I ran PBEsol in Quantum ESPRESSO to find the biaxial strain in the (10-10) plane at which AlCuO2 (P6_3/mmc) reaches a maximum zone-centre phonon frequency without LO shift of 836 cm⁻¹. The tolerance was 2 cm⁻¹. I can only run it at -0.8, 0, +0.8 and +1.6 %.

Starting at +1.6 %, I got 815 cm⁻¹.

My first run sat at the very end of the available settings. Its value came out too low. So the search can only move in one direction. I ran 0 % next. The result is 837 cm⁻¹.

This is close enough to 836 cm⁻¹. The search ends after two runs.

An interpolation between the runs places exactly 836 cm⁻¹ near +0.073 %.